Search among films that contain sulfur for a target electron affinity

This memo sets out a search among 10 films that contain sulfur for an electron affinity of 4.719 eV within 0.040 eV, calculating one candidate at a time with SCAN in VASP 6.6.1. Structural relaxation was carried out separately, with r2SCAN, prior to these calculations. Values of band gap from earlier calculations are available for all candidates and are given here.

| candidate | crystal structure | film | band gap (eV) |
|---|---|---|---|
| SrS(110) | rock salt | 4.2 Å | 3.159 |
| InAgS2(010) | Pna2_1 | 12.3 Å | 1.398 |
| Ag2SO4(010) | Fddd | 14.2 Å | 1.587 |
| CdHgS2(11-20) | R3m | 8.3 Å | 1.402 |
| ZrHfS4(100) | I-4m2 | 7.6 Å | 1.067 |
| Cd3SeS2(100) | Imm2 | 8.4 Å | 1.923 |
| AgGaS2(110) | I-42d | 6.1 Å | 2.328 |
| Cd2HgS3(11-20) | P3m1 | 6.2 Å | 1.667 |
| ZrSeS(110) | Imma | 10.7 Å | 0.866 |
| Cd2HgTe2S(010) | Imm2 | 6.7 Å | 1.174 |

Past results for films that contain sulfur suggest that a larger band gap mostly means a smaller electron affinity, and this is used to guide the search. Starting with Cd2HgTe2S(010), the electron affinity comes out at 4.142 eV. This is below the target, so a crystal with a smaller band gap was chosen next: ZrSeS(110), whose band gap is 0.866 eV. It gives 5.159 eV. The straight line through the two latest results meets the target at a band gap of about 0.999 eV. Among the remaining crystals ZrHfS4(100), with 1.067 eV, is closest, and its result is 4.921 eV. Search closed after three runs. On the results to date and the rule used to guide the search, the required crystal should have a band gap between 1.067 eV and 1.174 eV. None of the candidates not yet tried falls within that range. The nearest result was that of ZrHfS4(100), at 4.921 eV.